**Selection of a crystal by maximum zone-centre phonon frequency without LO shift among crystals that contain yttrium**

The task is to find which of 11 crystals that contain yttrium has a maximum zone-centre phonon frequency without LO shift of 545.4 cm⁻¹, within 10.0 cm⁻¹. The maximum zone-centre phonon frequency without LO shift is calculated for one candidate at a time with MACE-MPA-0+D3(BJ) in MACE 0.3.16.

Values of mean nearest-neighbour distance for each candidate, from earlier calculations, are listed below.

```json
[
  {"candidate": "YSc2In2N5", "structure": "R-3m", "mean nearest-neighbour distance (Å)": 2.31},
  {"candidate": "Y2Sc4InN7", "structure": "I4mm", "mean nearest-neighbour distance (Å)": 2.23},
  {"candidate": "YTaO4", "structure": "P-4m2", "mean nearest-neighbour distance (Å)": 2.14},
  {"candidate": "Y2Sc2InN5", "structure": "I4mm", "mean nearest-neighbour distance (Å)": 2.28},
  {"candidate": "YTiAl2O6", "structure": "I-42m", "mean nearest-neighbour distance (Å)": 1.93},
  {"candidate": "PaYO4", "structure": "I4_1/amd", "mean nearest-neighbour distance (Å)": 2.31},
  {"candidate": "YSc2N3", "structure": "Immm", "mean nearest-neighbour distance (Å)": 2.26},
  {"candidate": "YTaO4", "structure": "C2/m", "mean nearest-neighbour distance (Å)": 1.98},
  {"candidate": "YSc2N3", "structure": "C2/m", "mean nearest-neighbour distance (Å)": 2.27},
  {"candidate": "LaYTa2O8", "structure": "C2", "mean nearest-neighbour distance (Å)": 1.99},
  {"candidate": "LaYO3", "structure": "P3m1", "mean nearest-neighbour distance (Å)": 2.33}
]
```

Among crystals that contain yttrium, a larger mean nearest-neighbour distance has mostly been found together with a lower maximum zone-centre phonon frequency without LO shift in earlier results. This trend is used to select candidates. Starting with YSc2N3 (Immm), the result is 557.0 cm⁻¹. Since the value is above the target, YSc2N3 (C2/m) is chosen next for its larger mean nearest-neighbour distance of 2.27 Å. It yields 631.1 cm⁻¹. The result for YSc2N3 (C2/m) moved away from the target, contrary to the rule of thumb, so the mean nearest-neighbour distance is not the only factor. The search continues. Since the value is above the target, LaYO3 is chosen next for its larger mean nearest-neighbour distance of 2.33 Å. It yields 466.8 cm⁻¹. Below target. Next is Y2Sc2InN5, with a smaller mean nearest-neighbour distance (2.28 Å). Result: 626.7 cm⁻¹. The result exceeds the target. The next candidate has a larger mean nearest-neighbour distance: YSc2In2N5 (2.31 Å), which gives 551.4 cm⁻¹. With this result the target of 545.4 cm⁻¹ is met. This is the crystal sought.